Among 12 crystals of space group I-42d, a crystal with a band gap of 2.1 eV ± 0.2 eV is sought. Candidates are calculated one by one with r2SCAN in VASP 6.6.1. Structures: relaxed with PBE prior to the calculations reported here.

Known mean atomic mass of the candidates:

```
candidate  mean atomic mass (u)
SiO2                       20.0
ZnCl2                      45.4
MnCdS2                     57.9
AgInTe2                   119.5
AlCuTe2                    86.4
HfS2                       80.9
CuInS2                     60.6
InAgSe2                    95.2
AlCuS2                     38.7
CuSnP2                     61.1
CdCl2                      61.1
MnCdSe2                    81.3
```

Among crystals of space group I-42d, a higher mean atomic mass mostly goes with a smaller band gap, according to earlier results. The choice of the next candidate follows this trend.

First, InAgSe2 is calculated, giving 0.3 eV.

This is too low, so a crystal with a lower mean atomic mass is next: CuSnP2, with a mean atomic mass of 61.1 u. It gives 0.0 eV.

The result for CuSnP2 moved away from the target, against the rule of thumb. The mean atomic mass is therefore not all that counts. The search continues. Since the result falls short of the target, the search turns to AlCuS2, whose mean atomic mass is lower, at 38.7 u. Its result is 2.1 eV.

This meets the target within the tolerance, and the search among the crystals ends here.